The question is at which share of Se replaced by S the band gap of SrSe (rock salt) reaches 2.19 eV, within 0.01 eV. I answered it with calculations using PBEsol in Quantum ESPRESSO. Structures came from an earlier relaxation with r2SCAN. Keep in mind that calculations could only be done for 0, 25, 50, 75 and 100 %.

Starting at 100 %, the result is 2.38 eV. With the first run at the end of the range already too high, the search could only move one way. Running 50 % gave 2.23 eV.

Based on a straight line through the previous two runs, about 37 % should do it. Running at 25 %, the nearest option, gives 2.18 eV. That meets the target: 25 % gives 2.18 eV, after three runs.